### Choosing one of the crystals of space group P4/mmm by its maximum zone-centre phonon frequency without LO shift

In this part I wanted to find out which of 14 crystals of space group P4/mmm has a maximum zone-centre phonon frequency without LO shift of 971.31 cm⁻¹, within 30.00 cm⁻¹. I calculated the maximum zone-centre phonon frequency without LO shift for one candidate at a time with LDA in the unnamed code. The table below lists the bulk modulus of each candidate, taken from earlier calculations.

```
candidate  bulk modulus (GPa)
LaLuAl2O6               227.8
LaAl2BiO6               220.3
Cs2TaNbO6               201.7
ReMoO6                  255.4
CsPbBr2Cl                26.8
TlAg                     70.3
CaSn2PbO6               176.8
Mn4Co3Ni                223.4
Ca2TiRuO6               215.2
LuAl2BiO6               225.3
LaYAl2O6                226.0
Sr2TiNbO6               200.7
ZnCo6GeC2               272.5
ScAl2BiO6               222.7
```

Earlier results for crystals of space group P4/mmm show that those with a higher bulk modulus mostly have a higher maximum zone-centre phonon frequency without LO shift. I used this to guide my choice.

For ScAl2BiO6, the first candidate, I got a maximum zone-centre phonon frequency without LO shift of 900.18 cm⁻¹.

This was too low, so I chose a crystal with a higher bulk modulus next: LaLuAl2O6, whose bulk modulus is 227.8 GPa. It gave 853.28 cm⁻¹.

The result for LaLuAl2O6 moved away from the target, against the rule of thumb, so the bulk modulus is clearly not all that matters. I continued the search anyway. To bring the result up, I went to ReMoO6, which has a higher bulk modulus (255.4 GPa). Its result was 969.75 cm⁻¹.

So this is the crystal I was searching for, and I stopped at this point.